Finding the strain along [001] under uniaxial stress at which Nb2AsP3 (Cm) reaches a target mean nearest-neighbour distance

At which strain along [001] under uniaxial stress does the mean nearest-neighbour distance of Nb2AsP3 (Cm) come to 2.482 Å, within 0.001 Å? This is determined with PBEsol in VASP 6.6.1. Computations were restricted to -2.25, -1.5, -0.75 and 0 %.

Starting at 0 %, the result is 2.492 Å. Because stretching a crystal usually moves its atoms apart, a value that is too high calls for −1.5 %. This gives 2.487 Å. The result moved toward the target without reaching it, so we continue to −2.25 %, which gives 2.482 Å. This is within tolerance of the target, and the search ends.